Which biaxial strain in the (100) plane gives SnSiO4 (P2) the volume per atom we want

The target is a volume per atom of 14.11 Å³ for SnSiO4 (P2), within 0.03 Å³. I varied the biaxial strain in the (100) plane and calculated each setting with PBE+D3(BJ) in CP2K 2026.2. I can only run it at -1.6, -0.8, 0, +0.8 and +1.6 %.

Starting at 0 %, I got 13.79 Å³.

Right now the value is too low. Since stretching a crystal usually gives it more volume, I moved to +1.6 %. The value there is 14.09 Å³. That is close enough to the target of 14.11 Å³, and I stopped there.